Lattice parameter a of InAs (zinc blende) as a function of share of In replaced by Al

The aim is to set the share of In replaced by Al so that InAs (zinc blende) reaches a lattice parameter a of 6.0901 Å, to within 0.0200 Å. Calculations with PBEsol in GPAW are used for this. Calculations can be run at 0, 25, 50, 75 and 100 %, and at no other setting.

At 25 %, the starting point, the value is 5.9725 Å. That is too low. A second point is needed to see the trend. At 75 % the value is 5.7773 Å.

The value moved away from the target. So we go the other way, to 0 %. This gives 6.0792 Å. This is within the tolerance, so the search ends.